The aim is to find, among 12 crystals of space group P4/mmm that contain oxygen, one with a volume per atom of 13.093 Å³ to within 0.080 Å³. Candidates are calculated one after another using SevenNet-l3i5 in SevenNet.

Listed below is the mean atomic mass of each candidate, known before the search.

```
candidate   mean atomic mass (u)
La2TiRuO6                   52.3
Ba2TaCoO6                   61.1
La3TiAl2O9                  44.2
La2AlGaO6                   47.1
HfRuSn2O6                   61.3
HfRuPb2O6                   79.0
LiLaTa2O6                   60.4
Ba2TiRuO6                   52.0
Mg2HfTiO6                   37.1
ZrNbO4                      41.4
Ce2TiAlO6                   45.1
La2AlRuO6                   50.2
```

Guided by earlier results for crystals of space group P4/mmm that contain oxygen, in which a higher mean atomic mass mostly came with a larger volume per atom, the search picks its candidates accordingly.

Calculation begins with Ce2TiAlO6, which gives 11.500 Å³.

A higher mean atomic mass is needed after this low result, and HfRuSn2O6, at 61.3 u, is calculated next, giving 13.350 Å³.

Joining the last two results by a straight line gives a mean atomic mass of roughly 59.0 u for the target. With a mean atomic mass of 60.4 u, LiLaTa2O6 is the closest of those left, and its result is 13.145 Å³.

This crystal is therefore the one sought, and the search ends.